Locating a crystal of specified maximum zone-centre phonon frequency without LO shift among crystals of space group I-4m2

Among 10 crystals of space group I-4m2, one is sought whose maximum zone-centre phonon frequency without LO shift lies within 30.00 cm⁻¹ of 478.36 cm⁻¹. The maximum zone-centre phonon frequency without LO shift is obtained candidate by candidate from SevenNet-l3i5 calculations in SevenNet.

The mean nearest-neighbour distance of each candidate is known from earlier calculations and is listed below.

```
candidate,mean nearest-neighbour distance (Å)
EuAl3Ga,2.765
Zr2HfAlN4,2.156
LuTaSi2O8,1.724
AlGa4SbAs4,2.513
LaTaSi2O8,1.752
ScTaO4,2.008
ScCu2IN2,2.174
ZrTiO4,2.003
ScTaSi2O8,1.713
YTaSi2O8,1.732
```

Among crystals of space group I-4m2, a larger mean nearest-neighbour distance has mostly gone with a lower maximum zone-centre phonon frequency without LO shift in earlier results, and the choice is guided by this. For ZrTiO4, the first candidate, the maximum zone-centre phonon frequency without LO shift comes out at 637.23 cm⁻¹. The result exceeds the target. The next candidate is therefore ScCu2IN2, whose mean nearest-neighbour distance is larger at 2.174 Å, and it yields 497.99 cm⁻¹. With the target of 478.36 cm⁻¹ met within the tolerance, the search ends here, after two runs, with this crystal.